# A target band gap among crystals of three elements

The search covers 12 crystals of three elements. For each candidate, VASP calculates the band gap with HSE03. The target is 6.8 eV, with a tolerance of 0.2 eV. Before these calculations, the structures had been relaxed with r2SCAN.

The mean atomic mass of every candidate is already known and is listed below.

\begin{tabular}{lr}
\hline
candidate & mean atomic mass (u) \\
\hline
ZnSO4 (F-43m) & 27 \\
Sr2SeS (P4/mmm) & 72 \\
SrTiO3 (I4/mcm) & 37 \\
CsYSe2 (R-3m) & 95 \\
Sn3Te2Se (I4/mmm) & 115 \\
AlSiP3 (Pnma) & 30 \\
ScSbO3 (R3m) & 43 \\
K2TiF6 (P-3m1) & 27 \\
BiFeO3 (R3c) & 63 \\
InPO4 (I4\_1/amd) & 35 \\
GaInO3 (Pnma) & 47 \\
Li2AgBi (F-43m) & 83 \\
\hline
\end{tabular}

Earlier results for crystals of three elements show that those with a higher mean atomic mass mostly have a smaller band gap. This guides the choice of candidates.

The search starts with ScSbO3. The result is 4.4 eV.

The value falls short of the target. A crystal with a lower mean atomic mass is chosen next: K2TiF6, at 27 u. It gives 6.7 eV.

This crystal is the one that was looked for. The search ends here.